Target: volume per atom of Ga2PN (P4/mmm) equal to 13.553 Å³ within 0.040 Å³, varying biaxial strain in the (001) plane. Method LAK, code VASP. The setting can only take the values -2.4, -1.2, 0, +1.2 and +2.4 %.

Starting at 0 % gives 13.639 Å³. The last value is too high, and stretching a crystal usually gives it more volume. The next setting is therefore -1.2 %, with a result of 13.428 Å³. Neither -1.2 % nor 0 % gets within the tolerance, although the two are neighbours and their results enclose 13.553 Å³. Closest: 0 % (13.639 Å³). If the value varied linearly between them, the target would be reached at about -0.5 %.